Which pressure gives Ni3Cu3Sn2 (R-3m) the desired density

Target: a density of 10.05 g/cm³ for Ni3Cu3Sn2 (R-3m), within 0.04 g/cm³. Setting: pressure. Method: PET-OMat-S in UPET. Calculations are available only at 0, 5, 10 and 15 GPa.

A first run at 5 GPa yields 9.49 g/cm³. So far the value is too low. The next setting is 10 GPa, chosen because pressure raises the density. It gives 9.77 g/cm³.

The last two runs suggest, by a straight line, about 15.0 GPa. The closest setting we can use is 15 GPa. It yields 10.02 g/cm³. It matches the target of 10.05 g/cm³ within the tolerance. No further runs are needed.